Tuning the volume per atom of Fe4PdRu (Cmme) through the biaxial strain in the (001) plane

I wanted to find the biaxial strain in the (001) plane at which Fe4PdRu (Cmme) has a volume per atom of 13.36 Å³ (tolerance 0.03 Å³), so I ran VASP 6.6.1 with PBE at several settings. The settings available to me are -1.2, 0, +1.2 and +2.4 %, and nothing in between.

At 0 %, the first result was 12.98 Å³.

The last result was too low, and since stretching a crystal usually gives it more volume, +2.4 % was the sensible next setting. That run gave 13.36 Å³. This meets the target of 13.36 Å³ within the tolerance, and I ended the search after two runs.